Finding a target lattice parameter a for In2TeSe (P4/mmm) by varying the pressure

We want to find the pressure at which In2TeSe (P4/mmm) has a lattice parameter a of 3.664 Å, allowing 0.008 Å either way. Each run is a calculation with MACE-MPA-0 in MACE 0.3.16. Runs are available at 0, 1.5, 3 and 6 GPa and at no other settings.

To begin, we try 0 GPa. The result is 3.712 Å. The value so far is too high. We know that pressure usually shortens the lattice parameters, so the next setting to try is 3 GPa. It gives 3.616 Å.

A linear estimate from the last two runs points to about 1.5 GPa. The nearest setting available is 1.5 GPa, and there the result is 3.669 Å. This is within the tolerance of the target, so the search ends here after three runs.